The band gap of Al3InN4 (I4/mmm) is to be brought to 2.88 eV, with a tolerance of 0.02 eV, by varying the strain along [001] under uniaxial stress. All values are obtained from r2SCAN calculations in VASP 6.6.1. The settings at which a calculation may be performed are restricted to -1.2, 0, +1.2 and +2.4 %.

A starting value of 2.72 eV is obtained at +2.4 %. The first run is made at an extreme setting and yields a value that is too low. The remaining settings all lie on one side of it, so 0 % is chosen next. The result is 3.03 eV. A straight-line estimate from the last two runs gives approximately +1.2 %. The nearest possible setting, +1.2 %, is taken, and a value of 2.88 eV results. Since this lies within the tolerance, no further run is needed.